**Which of the crystals of space group Amm2 has the wanted band gap**

The question was which of 9 crystals of space group Amm2 had a band gap of 1.15 eV, within 0.06 eV. I calculated the band gap for one candidate at a time with PBE+D3 in CP2K. I used structures that had been relaxed beforehand with PBEsol. The mean atomic mass of each candidate was already known and is listed below.

| candidate | mean atomic mass (u) |
|---|---|
| Al3InAs4 | 61.9 |
| In4SbAs3 | 100.7 |
| GaAl3As4 | 56.3 |
| Al2GaInP4 | 45.3 |
| Sr3Ca3Au2Hg2 | 117.8 |
| Al2GaInSb4 | 90.7 |
| Ag5PS4Cl2 | 64.1 |
| Sr3Ca3ZnAu2Hg | 104.3 |
| Sr3Ca3Zn2Au2 | 90.8 |

In earlier results for crystals of space group Amm2, the band gap was mostly smaller when the mean atomic mass was higher, which I used to pick the next candidate.

The search began with In4SbAs3, for which I got 0.00 eV. Too low, so I moved to a lower mean atomic mass and tried GaAl3As4, whose mean atomic mass is 56.3 u. The result was 1.11 eV. That was within the tolerance of the target, so this crystal was the one I was looking for.